Among 8 crystals that contain lithium, find one with a refractive index of 1.369 (tolerance 0.030). Calculations: r2SCAN in the unnamed code, one candidate per run.

Each candidate's minimum direct gap, from earlier calculations:

```
candidate        minimum direct gap (eV)
Li2HfF6 (P-31m)                     8.41
Li2SiF6 (P321)                      9.58
Li3AlGa2O6 (Cm)                     1.77
Li2SnF6 (P321)                      6.48
Li2PbF6 (P321)                      4.15
Li2GeF6 (P321)                      7.55
LiNbO3 (R3c)                        4.07
LiTaO3 (R3c)                        4.38
```

Earlier results for crystals that contain lithium show that a larger minimum direct gap mostly goes with a lower refractive index, which guides the choice here.

Starting with LiTaO3: 2.151. Too high. A larger minimum direct gap should help, so Li2SiF6 (9.58 eV) comes next and yields 1.389. This crystal fits, so the search stops.